Question: at which biaxial strain in the (001) plane does Al2SbAs (P-4m2) reach a mean nearest-neighbour distance of 2.559 Å, to within 0.001 Å? The answer comes from PET-OMat-S calculations run in UPET 0.3.1. We only have calculations at -0.75, 0, +0.75 and +1.5 %, so those are the settings to choose from.

The search begins at +0.75 %, with a result of 2.567 Å. So far the result is too high. We know that stretching a crystal usually moves its atoms apart, so the search moves to 0 %. That run gives 2.559 Å. This is close enough to the target of 2.559 Å, and the search ends after two runs.